**Tuning the mean nearest-neighbour distance of W3SnSe2S6 (Pm) through the biaxial strain in the (001) plane**

We now ask at which biaxial strain in the (001) plane the mean nearest-neighbour distance of W3SnSe2S6 (Pm) reaches 2.4604 Å, to within 0.0009 Å, and we answer this with calculations using PBE+D3(BJ) in VASP. The calculations, however, can be carried out only at 0, +1, +2 and +3 %, so any answer has to come from among these settings.

The first run, at 0 %, gives 2.4489 Å. We know that stretching a crystal usually moves its atoms apart. With the current value too low, this points us toward +2 %, and the run there gives 2.4603 Å. That falls within the tolerance, so no further runs are needed, and the search is complete after two runs.